We now use VASP and PBEsol to find out at what share of Li replaced by Na the maximum zone-centre vibration frequency of Li2O (antifluorite) comes to 715 cm⁻¹, allowing a tolerance of 20 cm⁻¹. Each calculation has to use one of the settings listed here: 0, 37.5, 50, 75 and 100 %.

We begin at 50 %, which gives 471 cm⁻¹. That is too low, and a single run cannot tell us which way to go, so we make a second run at 75 %. It gives 400 cm⁻¹.

That was the wrong direction, so the next run is at 0 %, on the opposite side. The result is 729 cm⁻¹. The result is close enough to the target value of 715 cm⁻¹, so no further runs are needed.